The Fermi velocity of Ru (hcp) is to reach 7.42 ×10⁵ m/s, within 0.03 ×10⁵ m/s, by a suitable choice of biaxial strain in the (0001) plane. Calculations with r2SCAN in VASP find it. The search is restricted to -1.6, -0.8, 0, +0.8 and +1.6 %, since no other settings can be run.

We begin at 0 % and obtain 7.17 ×10⁵ m/s. This is too low, and one run cannot show which way to go, so a second run is made at +1.6 %. It gives 6.91 ×10⁵ m/s. By a straight line through the last two runs, the target lies at about -1.54 %. Running -1.6 %, the closest available, yields 7.41 ×10⁵ m/s. This is within the tolerance, and the search stops here, after three runs.

For reference, all runs of this exercise are tabulated below in the order performed.

| strain (%) | mean Fermi velocity (×10⁵ m/s) |
|---|---|
| 0 | 7.17 |
| 1.6 | 6.91 |
| -1.6 | 7.41 |